# Finding the biaxial strain in the (001) plane that gives YSc2N3 (C2/m) a target minimum optical phonon frequency

We run MACE 0.3.16 with MACE-MPA-0+D3(BJ) at several values of the biaxial strain in the (001) plane until the minimum optical phonon frequency of YSc2N3 (C2/m) lies within 0.40 cm⁻¹ of 168.79 cm⁻¹. Runs are possible only at 0, +0.5, +1 and +1.5 %, and the search therefore stays within this set.

We start at 0 % and obtain 173.75 cm⁻¹. The first run uses the outermost setting and returns a value that is too high, so every remaining candidate lies on one side of it. The next run uses +1 % and gives 168.57 cm⁻¹. The value falls within the tolerance. We stop the search. Interpolating between the runs, we place exactly 168.79 cm⁻¹ at about +0.958 %.